# Search among crystals of space group P3m1 that contain oxygen for a target maximum zone-centre phonon frequency without LO shift

Among 11 crystals of space group P3m1 that contain oxygen, we looked for a maximum zone-centre phonon frequency without LO shift of 1514.66 cm⁻¹ to within 6.00 cm⁻¹, calculating one candidate at a time with r2SCAN in the unnamed code. Values of volume per atom for all candidates were available from earlier calculations:

```
candidate,volume per atom (Å³)
MgZnHgO3,13.400
SrCeO3,15.340
ZnGeO2,15.206
ZnCuO2,11.517
LaScO3,13.894
Zn3CdO4,12.811
Zn2CdO3,13.165
Mg2ZnCdO4,12.859
AlAgO2,10.688
CaZn5O6,12.641
AuBO2,9.870
```

The choice followed earlier results for crystals of space group P3m1 that contain oxygen, in which a larger volume per atom was mostly accompanied by a lower maximum zone-centre phonon frequency without LO shift.

The search began with SrCeO3. Its maximum zone-centre phonon frequency without LO shift was 518.39 cm⁻¹.

This was too low, so a crystal with a smaller volume per atom came next: AuBO2, whose volume per atom is 9.870 Å³. It gave 1511.07 cm⁻¹.

This was the crystal we were looking for, so the search ended after two runs.